Question: which of 10 crystals of space group P4/mmm has a formation energy of -0.824 eV/atom, within 0.060 eV/atom? The formation energy is calculated for one candidate at a time with r2SCAN in the unnamed code.

The mean atomic mass is already known for each candidate:

\begin{tabular}{lr}
\hline
candidate & mean atomic mass (u) \\
\hline
NbAl2Ir & 84.77 \\
PtWMo2 & 142.71 \\
ZnAl2SiO6 & 24.34 \\
NbRuMo2 & 96.47 \\
Ga5Sb4As & 91.06 \\
TiTa3C4 & 79.85 \\
TiRu2Ge & 80.66 \\
ZnAg & 86.62 \\
Mg2ZnCdO4 & 36.30 \\
HfNbC2 & 73.85 \\
\hline
\end{tabular}

For crystals of space group P4/mmm, mean atomic mass and formation energy have mostly risen together in earlier results: a higher mean atomic mass, a higher formation energy. Candidates are picked accordingly. First run on NbRuMo2: 0.043 eV/atom. A lower mean atomic mass should lower the result. Candidate HfNbC2 (73.85 u) gives -0.920 eV/atom. Linear estimate from the last two results: mean atomic mass about 76.10 u. Closest remaining candidate TiTa3C4 (79.85 u) gives -0.858 eV/atom. That matches the target within tolerance. The search ends with this crystal.